Picking a crystal by its formation energy among crystals of space group Cmm2

Which of these 12 crystals of space group Cmm2 has a formation energy of −2.650 eV/atom, within 0.100 eV/atom? We calculate the formation energy one candidate at a time with PBE in GPAW.

The table shows the mean nearest-neighbour distance of every candidate, taken from earlier calculations.

```
candidate    mean nearest-neighbour distance (Å)
ZrHfGe2O8                                  1.956
Zn3Cd3C2S2                                 2.263
Zn3Cd3Te2C2                                2.305
HfTiV2O8                                   1.902
ZnCd3Te2Se2                                2.631
ZrHfTi2Se8                                 2.522
Y3ZnTlAs2P2                                2.663
ZrHfTi2S8                                  2.399
ZrHfTi2O8                                  1.988
Zr2HfTiO8                                  2.037
Si5Sn2Pb                                   2.509
TaAgW2                                     2.745
```

For crystals of space group Cmm2, earlier results point to a pattern: when the mean nearest-neighbour distance is larger, the formation energy is mostly higher as well. We choose candidates with that in mind.

Starting with ZrHfTi2Se8, we get −1.077 eV/atom.

Too high, which points to a smaller mean nearest-neighbour distance. Zn3Cd3C2S2, at 2.263 Å, gives 0.315 eV/atom.

Zn3Cd3C2S2 broke the pattern and moved away from the target. Mean nearest-neighbour distance is only a guide, and we continue the search. Since that is too high, we choose HfTiV2O8, with a smaller mean nearest-neighbour distance of 1.902 Å, and obtain −2.709 eV/atom.

That is close enough to −2.650 eV/atom. This crystal is the answer, and the search took three runs.